This section describes how I searched for the share of Ge replaced by Hf at which the volume per atom of Si3Ge3N8 (Imm2) equals 10.58 Å³ within 0.20 Å³, with calculations at the PBE level in GPAW. Only 0, 33.3, 66.7 and 100 % can be used as settings.

At 33.3 %, the first calculation yields 10.03 Å³. This is below the target, and a single run does not show which way to go, so I made a second run at 0 %. It gives 9.37 Å³. Drawing a straight line through the two most recent results puts the target at roughly 61 %. The nearest setting I can use is 66.7 %. It gives 10.90 Å³. No available setting meets the tolerance. The target of 10.58 Å³ lies between the results for 33.3 % and 66.7 %, which are neighbouring settings, but neither is close enough. The closer of the two is 66.7 %, with 10.90 Å³. A straight line between the two results reaches the target at about 54 %.